I search 9 films with (11-20) faces for an ionisation energy of 4.96 eV ± 0.07 eV, calculating one candidate after another with HISS in the unnamed plane-wave code. I used structures that had already been relaxed with PBEsol. For each candidate, the band gap is already known from earlier calculations:

```
candidate         crystal structure                     film  band gap (eV)
GdGaO3(11-20)                     –   7 Å, Ga at the surface           3.91
GdScO3(11-20)                     –   7 Å, Sc at the surface           4.81
Hg2Pb3Te5(11-20)                  –  11 Å, Hg at the surface           0.76
Ge2Pb3Te5(11-20)                  –  11 Å, Ge at the surface           0.44
Gd2O3(11-20)                  P-3m1                    3.7 Å           4.36
Ag6TeO6(11-20)                  R-3                   10.3 Å           1.99
PbTe(11-20)                       –  11 Å, Pb at the surface           0.23
LaGdO3(11-20)                     –   7 Å, La at the surface           4.15
GeSn4Te5(11-20)                R-3m                    8.8 Å           0.81
```

Earlier results for films with (11-20) faces show that those with a larger band gap mostly have a higher ionisation energy. I use this to guide the choice.

My first run is for GdGaO3(11-20). The ionisation energy is 8.06 eV.

Above the target, so the next candidate should have a smaller band gap. PbTe(11-20), at 0.23 eV, gives 4.54 eV.

Fitting a straight line to the last two results gives a band gap of about 0.67 eV. The nearest candidate left is Hg2Pb3Te5(11-20), at 0.76 eV, which gives 5.28 eV.

Drawing a straight line through the last two points, I expect the target at a band gap of roughly 0.53 eV. I pick Ge2Pb3Te5(11-20) (0.44 eV) and get 4.93 eV.

This is the crystal I was looking for, so the search ends here.